### Setting the share of In replaced by Ga to match a wanted density for In2O3 (Pbcn)

This search looks for the share of In replaced by Ga that brings the density of In2O3 (Pbcn) to 6.956 g/cm³ within 0.010 g/cm³, using SevenNet with SevenNet-0. Only the following settings are available for runs: 0, 37.5, 50, 75 and 100 %.

Running at 37.5 % first, we obtain 6.990 g/cm³. Too high so far. A second run at 0 % will show which direction to take, and it gives 7.171 g/cm³. Drawing a straight line through the last two points puts the target near 45 %. We run at 50 %, the closest setting we can use, and get 6.958 g/cm³. The result falls within the tolerance, which completes the search.